# Screening crystals of space group P4/mmm by formation energy

Problem: which of 10 crystals of space group P4/mmm has a formation energy of -0.395 eV/atom, within 0.080 eV/atom? The formation energy is calculated with PBEsol in GPAW, one candidate at a time.

Earlier calculations give the following values of mean nearest-neighbour distance for the candidates.

| candidate | mean nearest-neighbour distance (Å) |
|---|---|
| TaCo2Ag | 2.5967 |
| BaHfAl2O6 | 1.9973 |
| ZrMoC2 | 2.2275 |
| CuGe3TeSe3 | 2.7210 |
| InAg6Sn | 2.9303 |
| TaAlCo2 | 2.5059 |
| ZrTiGe2O6 | 2.1128 |
| KScSn2O6 | 2.1475 |
| Sc6CdB2Sb | 2.4879 |
| HfTi2NiSi4 | 2.6925 |

Since earlier results for crystals of space group P4/mmm mostly pair a larger mean nearest-neighbour distance with a higher formation energy, this trend directs the search.

Candidate one, TaCo2Ag, has a formation energy of 0.045 eV/atom.

Above the target: a smaller mean nearest-neighbour distance is needed, and Sc6CdB2Sb, at 2.4879 Å, gives -0.481 eV/atom.

From the last two results, a linear estimate points to a mean nearest-neighbour distance of about 2.5057 Å. Of the remaining crystals, TaAlCo2, at 2.5059 Å, is nearest. It gives -0.402 eV/atom.

The search therefore ends here, after three runs, with the crystal that reaches -0.395 eV/atom.